Here the goal is a minimum direct gap of 5.22 eV, to within 0.20 eV, among 11 crystals that contain nitrogen. I did the calculations one by one with vdW-DF in SIESTA. The crystal structures come from a prior PBE relaxation. For each candidate I already had the mean atomic mass, shown in this table.

| candidate | structure | mean atomic mass (u) |
|---|---|---|
| Mg3Al2N4 | C2/c | 20 |
| Al5Ga2InN8 | P-42m | 31 |
| YSc2InN4 | I-4m2 | 44 |
| YSc2AlN4 | I4/mmm | 33 |
| Sc2AlIn3N6 | P2/m | 45 |
| Al5Ga2AsN8 | P-42m | 29 |
| GaN | zinc blende | 42 |
| Li2H2NCl | Pm | 11 |
| Y3Sc2AlN6 | P2/m | 39 |
| Si3N4 | P6_3/m | 20 |
| AlBN2 | P3m1 | 16 |

Among crystals that contain nitrogen, a higher mean atomic mass has mostly gone with a smaller minimum direct gap in earlier results. I relied on that when picking candidates.

1. I started with GaN, which gives 1.76 eV.
2. That is too low. The next candidate has a lower mean atomic mass. It is AlBN2, at 16 u, and it gives 5.25 eV.

This crystal is the one I was searching for.